### A crystal with the target density among crystals of space group R3m that contain iodine

The question is which of 14 crystals of space group R3m that contain iodine reaches a density of 6.60 g/cm³ within 0.20 g/cm³. Each candidate gets its own PBEsol calculation in VASP. Each candidate is listed with its mean atomic mass, known beforehand.

```
candidate,mean atomic mass (u)
K2WI3Br3,98.05
MgCdAsI,84.63
Pt3Sn2IN,137.65
LiTlIBr,104.53
CsKSI3Br3,91.61
Cd2AsI,106.66
Mg2PI,51.62
KS3I,52.44
AgAuI2,139.66
Fe2AsI,78.38
Cs2TeI3Br3,112.65
Cs2SI3Br3,102.03
AlCuIN,57.86
Cs2SeI3Br3,107.24
```

For crystals of space group R3m that contain iodine, earlier results suggest that the density is mostly higher when the mean atomic mass is higher. I pick the next candidate with this in mind.

The first run, on AgAuI2, gives 7.06 g/cm³.

The result is too high. Next is Pt3Sn2IN, whose mean atomic mass is lower at 137.65 u, and it gives 11.13 g/cm³.

The result for Pt3Sn2IN moved away from the target, against the rule of thumb, so the mean atomic mass is not all that counts. I continue the search. To bring the value down I go to a lower mean atomic mass: Fe2AsI at 78.38 u gives 6.47 g/cm³.

The result is close enough to 6.60 g/cm³, which makes this the crystal I was after.